Target effective electron mass for SiC (R3m) and the strain along [1-100] under uniaxial stress that yields it

The effective electron mass of SiC (R3m) depends on the strain along [1-100] under uniaxial stress. Which strain along [1-100] under uniaxial stress gives 0.43 mₑ, within 0.01 mₑ? PBEsol calculations in Quantum ESPRESSO are used to find out. Runs are available only at 0, +1.5, +3 and +4.5 %.

The first run is at 0 %. It gives 0.51 mₑ. The first run used the setting at the end of the range, and its value was too high. Only settings on one side remain. The next run uses +3 % and gives 0.41 mₑ. The runs at 0 % and +3 % are on either side of the target. The next one is at +1.5 % and gives 0.43 mₑ. That is close enough to 0.43 mₑ. Search done after three runs.